We ask at which biaxial strain in the (0001) plane the mean nearest-neighbour distance of Hf3V3Al6C10 (P-3m1) reaches 2.075 Å, within 0.001 Å, and answer this with calculations using MACE-MPA-0 in MACE 0.3.16. We restrict the runs to -2.25, -1.5, -0.75 and 0 %, and no intermediate settings are computed.

At −2.25 %, the first calculation yields 2.048 Å. The value so far is too low. Since stretching a crystal usually moves its atoms apart, the search moves to −0.75 %, which gives 2.065 Å. The linear estimate from the last two runs points to about +0.13 %. We run the nearest available setting, 0 %, and obtain 2.075 Å. This is within the tolerance of the target value, so the search ends.